The search covers 8 crystals of space group Pmc2_1 that contain silicon and seeks a density of 12.383 g/cm³, within 0.200 g/cm³, using PBEsol in GPAW 26.7.0 for one candidate after another.

Below, the table shows the mean atomic mass of each candidate, available beforehand.

| candidate | mean atomic mass (u) |
|---|---|
| ScTaSiGe | 81.66 |
| ZrRuSi2 | 62.12 |
| TaIrSi2 | 107.33 |
| NiPdPtSi | 97.07 |
| CoCuSi2 | 44.66 |
| NiPtSiGe | 88.62 |
| Pt2SiPb | 156.36 |
| TiIrSi2 | 74.06 |

The search relies on a trend from earlier results for crystals of space group Pmc2_1 that contain silicon: where the mean atomic mass is higher, the density is mostly higher as well.

The first result, for NiPdPtSi, is 11.907 g/cm³. Too low. A candidate with a higher mean atomic mass follows, namely TaIrSi2 at 107.33 u, and yields 12.346 g/cm³. This matches the target of 12.383 g/cm³, and the search ends after two runs.